### Setting biaxial strain in the (001) plane to reach a given mean nearest-neighbour distance in FeSe (Cmme)

At which biaxial strain in the (001) plane does FeSe (Cmme) have a mean nearest-neighbour distance of 2.314 Å, within 0.001 Å? To be answered by LDA calculations in CP2K 2026.2. Runs are available only at -1.2, 0, +1.2 and +2.4 %.

Start at 0 %. Result: 2.308 Å. Value so far is too low. Since stretching a crystal usually moves its atoms apart, the next setting is +2.4 %, which gives 2.316 Å. The results at 0 % and +2.4 % enclose the target, so +1.2 % is next. Result: 2.311 Å. Neither +1.2 % nor +2.4 % gives a value within tolerance, although the target of 2.314 Å lies between the two results and no setting exists between them. +2.4 % is nearer, at 2.316 Å. Interpolated setting for the target: about +1.9 %.